Target: a longitudinal speed of sound of 3.4 km/s, tolerance 0.1 km/s, among 12 crystals that contain germanium. The calculations use PET-OMat-S in UPET 0.3.1 and treat one candidate at a time.

The volume per atom of each candidate is known from earlier calculations and appears below.

```
candidate      structure  volume per atom (Å³)
MgZn3Ge2Sn2N8         P1                  12.9
VMoSi2Ge2           F222                  14.2
Ti2Co2SiGe           P-6                  13.4
Mg4SiGe3N8            P1                  11.8
Ag4SiGeS6             P1                  22.3
NiPtGe              P3m1                  14.6
Ti3Co2PtSi2Ge       Amm2                  14.0
Co2PdIrGe4            Pm                  14.9
NiRuGe2             P2_1                  13.8
Ge7C5                 R3                  14.1
La2Ni4Si3Ge         Amm2                  16.6
GeSn2Te2Se         P-3m1                  29.1
```

Among crystals that contain germanium, earlier results show that a larger volume per atom mostly goes with a lower longitudinal speed of sound. This guides the choice.

The candidate NiPtGe goes first and gives 3.9 km/s.

The value is too high. Next comes La2Ni4Si3Ge, with a larger volume per atom of 16.6 Å³, and it gives 5.2 km/s.

Contrary to the guide, the result for La2Ni4Si3Ge drifts from the target. The volume per atom is only part of the picture. Since the value is too high, we choose Ag4SiGeS6, whose volume per atom is larger at 22.3 Å³. Its result is 4.0 km/s.

That is too high, so the next candidate has a larger volume per atom: GeSn2Te2Se, at 29.1 Å³. It gives 3.5 km/s.

This crystal meets the target of 3.4 km/s. The search ends after four runs.